We need the biaxial strain in the (001) plane that brings the band gap of Sc5GaN6 (C2/m) to 1.45 eV, within 0.01 eV. Runs are made with HSE06 in VASP. The calculations cover 0, +1, +2 and +3 %. No other settings are available.

Start at +3 %. Result: 1.36 eV.
Too low on the first run, which used an end setting. The remaining settings all lie on one side. Next: +2 %. Result: 1.40 eV.
A straight line through the last two runs reaches the target at about +0.7 %. The nearest available setting is +1 %. It gives 1.45 eV.
The result is close enough to 1.45 eV. The search ends here, after three runs.